The question to be answered is at which thickness of a film with (010) faces the electron affinity of Ag2Se (Cmcm) reaches 4.526 eV, within 0.040 eV. It is answered by calculations with PBEsol in VASP. Calculations can be carried out at the following settings only: 3.9, 7.8, 11.6 and 15.5 Å.

First, the calculation is carried out at 3.9 Å. The result is 3.811 eV. At the first setting, which lies at one end of those available, the value is too low. It follows that the next candidate is 7.8 Å. This run gives 4.197 eV. As the previous step was correct in direction but short of the target, the next run is made at 11.6 Å, giving 4.403 eV. The last step went in the right direction but not far enough, so the setting is moved further, to 15.5 Å. This gives 4.528 eV. This is within the tolerance, and the search is ended.